**Search over biaxial strain in the (001) plane for a chosen minimum direct gap of CsAlO2 (Fd-3m)**

For CsAlO2 (Fd-3m), the biaxial strain in the (001) plane that gives a minimum direct gap of 6.14 eV, within 0.01 eV, is sought with HSE06@PBE calculations in GPAW 26.7.0. The structures used here were relaxed with PBEsol in advance. Runs can be made at -1, 0, +1 and +2 % and at no other settings.

The first run, at −1 %, gives 6.27 eV. The first run used the extreme setting and gave a value that is too high, so only settings on one side remain. The next is +1 %, which gives 6.13 eV. That is close enough to 6.14 eV, within tolerance, so no further run is made.